# Search over the biaxial strain in the (10-10) plane for a target strain normal to the plane of NaZr2BiO6 (R3)

The aim is a strain normal to the plane of -0.68 % for NaZr2BiO6 (R3), within 0.10 %. The biaxial strain in the (10-10) plane required is searched for with PBEsol in the unnamed code. No settings other than -2, -1, +1 and +2 % were considered in the runs.

Starting at -1 %, a value of 0.75 % is obtained.
The result is too high, and a crystal that is stretched in a plane usually gets thinner across it. The next setting is therefore +2 %, for which -1.37 % is obtained.
A linear estimate from the last two runs places the target at about +1.0 %, so the nearest available setting, +1 %, is used. It gives -0.71 %.
The target of -0.68 % is met within the tolerance, and the search is stopped.

The runs are summarised in the following table, in the order in which they were carried out.

| strain (%) | normal strain (%) |
|---|---|
| -1 | 0.75 |
| 2 | -1.37 |
| 1 | -0.71 |